## Finding the biaxial strain in the (0001) plane that gives WSeS (P6_3mc) a set band gap

At which biaxial strain in the (0001) plane does the band gap of WSeS (P6_3mc) come to 1.38 eV, within 0.01 eV? We find out with HSE06@PBE in GPAW. We take the structures as relaxed with r2SCAN+D3(BJ). The runs exist for -1, 0, +1 and +2 %, and for no other settings.

The search starts at +1 %, with a result of 1.34 eV. Too low. To find the direction we need a second point. At 0 % the result is 1.36 eV.

A straight line through the last two runs reaches the target at about -1.0 %. The nearest available setting is -1 %. It gives 1.39 eV. This lies within the tolerance of the target, so the search ends.